I wanted to find the pressure at which TiNbCu2 (Pmm2) had a Fermi velocity of 4.00 ×10⁵ m/s, to within 0.01 ×10⁵ m/s, and ran r2SCAN calculations in GPAW to find it. Before these runs, the structures had already been relaxed with PBE. I was limited to runs at 0, 2, 4 and 8 GPa, so no intermediate settings were tried.

I started at 0 GPa, which gave 3.94 ×10⁵ m/s. The result from the first run, made at an end setting, was too low. Because no setting existed past that end, the search could only continue in one direction, and 4 GPa gave 4.05 ×10⁵ m/s.

From a linear estimate based on the last two runs, the target lay at about 2.2 GPa. I used 2 GPa, the nearest setting available, and got 4.00 ×10⁵ m/s. The result was within the tolerance, which ended the search after three runs.